Calculations with HSE06 in VASP are used to find the biaxial strain in the (001) plane at which the mean nearest-neighbour distance of SnPbO3 (I4/mcm) comes to 2.174 Å, within 0.001 Å. Calculations can be carried out only at the following settings: -1.5, -0.75, 0, +0.75 and +1.5 %.

A first run was made at 0 %, giving 2.172 Å.

It is known that stretching a crystal usually moves its atoms apart. As the current value is too low, +0.75 % is chosen for the next run, and a value of 2.175 Å is obtained.

The value is accepted, since it falls within the tolerance of the target. The search ends after two runs.

From interpolation between the runs, exactly 2.174 Å is estimated to occur at about +0.500 %.